The runs below seek the thickness of a film with (111) faces at which Mg2Si (antifluorite) has an ionisation energy of 3.677 eV, within 0.020 eV. All of them were carried out with HSE06@PBE in GPAW. The calculations start from crystal structures that had previously been relaxed with r2SCAN. Because runs are possible only at 3.7, 7.3, 11 and 14.6 Å, any setting outside this list lies beyond what the data set can address.

At 14.6 Å, the starting point, the calculation yields 3.522 eV.

The search began at one end of the settings, where the result turned out too low. Only one direction was left open after that, and the following run, at 11 Å, gave 3.568 eV.

Since the last change helped but did not go far enough, the next calculation is placed at 7.3 Å, beyond the previous setting. It gives 3.675 eV.

That result lies close enough to the target of 3.677 eV, and no further runs were needed.

Each run mentioned in this section appears in the table below, arranged in the order of execution.

| thickness (Å) | ionisation energy (eV) |
|---|---|
| 14.6 | 3.522 |
| 11 | 3.568 |
| 7.3 | 3.675 |